Finding the strain along [1-100] under uniaxial stress that gives SiO2 (P6_422) its wanted band gap

For SiO2 (P6_422), we search for the strain along [1-100] under uniaxial stress that brings the band gap to 8.15 eV, within 0.01 eV. Each run uses PBE0@PBE in GPAW. The crystal structures come from an earlier relaxation with r2SCAN. Only the settings 0, +1.5, +3 and +4.5 % are available for a run, and the search stays within them.

At 0 %, the first calculation yields 8.29 eV. The search starts at the end of the available range, but the value there is too high. As a result, every remaining candidate lies on one side, and +3 % comes next. It yields 8.22 eV. The last step goes the right way but not far enough, so we move on to +4.5 %. It gives 8.16 eV. That is close enough to the target of 8.15 eV, and the search ends here.

The next table sums up the runs in the order in which the text describes them.

\begin{tabular}{lr}
\hline
strain (\%) & band gap (eV) \\
\hline
0 & 8.29 \\
3 & 8.22 \\
4.5 & 8.16 \\
\hline
\end{tabular}